**Exercise: tuning the uniaxial stress of In2AsN (R3m) through the strain along [0001] under uniaxial stress**

Problem: at which strain along [0001] under uniaxial stress does the uniaxial stress of In2AsN (R3m) reach 1.498 GPa, within 0.300 GPa? We answer this with calculations using r2SCAN in VASP. The allowed settings are -2, -1, +1 and +2 %, and no others.

The first run is at -2 %. It gives -2.648 GPa. We have a value that is too low. It is known that more stretching needs more tensile stress. That points the search toward +1 %. With +1 % we obtain 1.295 GPa. That is close enough to 1.498 GPa. No further run is needed.